I looked for the biaxial strain in the (001) plane at which CoPdSi2 (P2_1) has a mean nearest-neighbour distance of 2.3494 Å, allowing 0.0020 Å either way, using PBEsol in VASP 6.6.1. Only the settings -4.5, -3, -1.5 and 0 % can be run, and no values in between.

A first run at -4.5 % gave a value of 2.3334 Å. It is known that stretching a crystal usually moves its atoms apart. As the value was too low, the next run used -1.5 %, and the result was 2.3676 Å.

On a straight line through the two latest runs, the target falls at about -3.1 %. The run at -3 %, the closest available, gave 2.3501 Å. As this is within the tolerance, no further runs were needed. The search took three runs in total.